Finding the strain along [110] under uniaxial stress that gives PtW (P4/mmm) the wanted density

The aim is to locate the strain along [110] under uniaxial stress for which PtW (P4/mmm) has a density of 20.28 g/cm³, accurate to 0.01 g/cm³, and Quantum ESPRESSO 7.5 calculations at the PBE level serve this purpose. In practice this question can only be addressed at -4.5, -3, -1.5 and 0 %, since these are the only settings at which runs are possible.

At −3 %, the initial calculation yields 20.33 g/cm³. The result so far was too high, and since stretching a crystal usually lowers its density, the next run used −1.5 %, which gave 20.27 g/cm³.

The result is therefore close enough to the target, and the search concluded after two runs. An interpolation between the runs places the exact value of 20.28 g/cm³ at about −1.75 %.